**Among crystals of space group P3m1, a crystal with the right shear modulus**

Calculations with PET-OMAD-S+D3(BJ) in UPET 0.3.1, one candidate at a time, are used to find which of 11 crystals of space group P3m1 has a shear modulus of 72.2 GPa, allowing 2.0 GPa. Previous calculations supply the starting point here, namely the volume per atom of each candidate:

<table>
<tr><th>candidate</th><th>volume per atom (Å³)</th></tr>
<tr><td>W2Mo2TeSe6S</td><td>18.922</td></tr>
<tr><td>Zn2BrN</td><td>16.779</td></tr>
<tr><td>Si4SnC5</td><td>11.197</td></tr>
<tr><td>AlGeP</td><td>20.687</td></tr>
<tr><td>AlGa2Sb3</td><td>27.730</td></tr>
<tr><td>AlGa2P3</td><td>19.688</td></tr>
<tr><td>In2AsP</td><td>25.986</td></tr>
<tr><td>AlGaInN3</td><td>12.173</td></tr>
<tr><td>MgZnHgS3</td><td>21.593</td></tr>
<tr><td>MgZn5Te3S3</td><td>23.261</td></tr>
<tr><td>AlGaIn4N6</td><td>13.703</td></tr>
</table>

For crystals of space group P3m1, previous calculations show that those with a larger volume per atom usually have a lower shear modulus, and the search makes use of this trend. To start with, MgZnHgS3 is calculated and gives 19.1 GPa. The result falls short, which calls for a crystal with a smaller volume per atom. The choice falls on AlGaIn4N6, at 13.703 Å³, and the calculation gives 59.5 GPa. On a linear estimate from the last two results, the target lies at a volume per atom near 11.223 Å³. Si4SnC5, with 11.197 Å³, is the closest of the remaining crystals and gives 148.7 GPa. Joining the last two results with a straight line points to a volume per atom of about 13.346 Å³. Among those still untried, AlGaInN3 (12.173 Å³) is nearest, and its result is 80.1 GPa. The search closes here with nothing found. The results so far, read together with the rule that guided each choice, place the wanted volume per atom between 12.173 Å³ and 13.703 Å³. No candidate left to try lies in that range, and the closest any result came was AlGaInN3's 80.1 GPa.